# Matching a target defect formation energy within a set of zirconium vacancies

Target: a defect formation energy of 12.8 eV, within 0.3 eV, among 14 zirconium vacancies. Candidates are calculated one at a time with MACE-MPA-0 in MACE 0.3.16. Previously calculated outward shifts of the neighbours of the candidates are as follows.

| candidate | crystal structure | defect | mean outward shift of neighbours (Å) |
|---|---|---|---|
| ZrVAl6 | P4/mmm | Zr vacancy, cell of 31 atoms | -0.088 |
| ZrHfC2 | R-3m | Zr vacancy, cell of 27 atoms | 0.111 |
| ZrRuP | P-62m | Zr vacancy, cell of 26 atoms | -0.023 |
| ZrCuSiAs | P4/nmm | Zr vacancy, cell of 31 atoms | -0.069 |
| ZrHfTeS3 | – | Zr vacancy, sheet, cell of 35 atoms | 0.156 |
| Zr6CN5 | P-3m1 | Zr vacancy (site 3 of 3), cell of 35 atoms | 0.087 |
| ZrPI | – | Zr vacancy, sheet, cell of 35 atoms | -0.730 |
| ZrGeTe4 | Cmc2_1 | Zr vacancy, cell of 35 atoms | 0.021 |
| Zr2CS | P6_3/mmc | Zr vacancy, cell of 31 atoms | 0.091 |
| ZrTiO4 | P2/c | Zr vacancy, cell of 35 atoms | 0.279 |
| ZrO2 | Pca2_1 | Zr vacancy, cell of 23 atoms | 0.232 |
| ZrP | rock salt | Zr vacancy, cell of 31 atoms | -0.102 |
| ZrTiH2 | Pmmm | Zr vacancy, cell of 31 atoms | -0.154 |
| ZrNi2 | cubic Laves | Zr vacancy, cell of 23 atoms | -0.075 |

Guide for the choice: in earlier results on zirconium vacancies, those with a larger outward shift of the neighbours mostly had a higher defect formation energy. The first candidate is the Zr vacancy in ZrHfC2, with a defect formation energy of 7.8 eV. That is too low. Next comes a crystal with a larger outward shift of the neighbours: the Zr vacancy in ZrTiO4, at 0.279 Å. It gives 12.8 eV. This crystal matches the target of 12.8 eV. The search ends after two runs.